### Finding the biaxial strain in the (0001) plane that gives Ta2C (CdI2 type) a chosen in-plane stress

What biaxial strain in the (0001) plane gives Ta2C (CdI2 type) an in-plane stress of 5.60 GPa, within 1.00 GPa? PBE calculations in SIESTA provide the answer. The choice is limited to -2, -1, +1 and +2 %, since runs are possible only there.

Starting at -1 %, the value is -5.72 GPa.
The value so far is too low. Since more stretching needs more tensile stress, the next setting is +1 %, which gives 5.42 GPa.
That lies close enough to the target of 5.60 GPa, and the search stops here.